## Which of the crystals that contain silicon reaches a wanted effective hole mass

Which of 11 crystals that contain silicon has an effective hole mass of 0.716 mₑ, within 0.060 mₑ? I calculate the effective hole mass with r2SCAN+D3(BJ) in the unnamed plane-wave code, one candidate at a time. The minimum direct gap of each candidate is known from earlier calculations and is listed below.

```
candidate  structure  minimum direct gap (eV)
TiCd2SiO6      Fm-3m                      1.3
SiSbTe3          R-3                      0.7
MgCu2SiS4      I-42m                      2.2
MgSi2GeO7         C2                      5.2
Ba2SiGeN4        I-4                      3.0
La2MgSiO6        R-3                      4.6
Si7SnC8         P3m1                      2.9
SiSe2      CdI2 type                      1.5
SiSeS           P3m1                      1.8
ScSiTe3        P-31m                      1.2
ZnGa2SiO6       I4/m                      1.5
```

I chose candidates with this in mind: among crystals that contain silicon, earlier results show that the effective hole mass is mostly larger where the minimum direct gap is larger. I start with Ba2SiGeN4, whose effective hole mass comes out at 1.026 mₑ. Since the value is above the target, I choose MgCu2SiS4, whose minimum direct gap is smaller at 2.2 eV. Its result is 0.745 mₑ. With this result, the search is complete. This is the crystal I was after.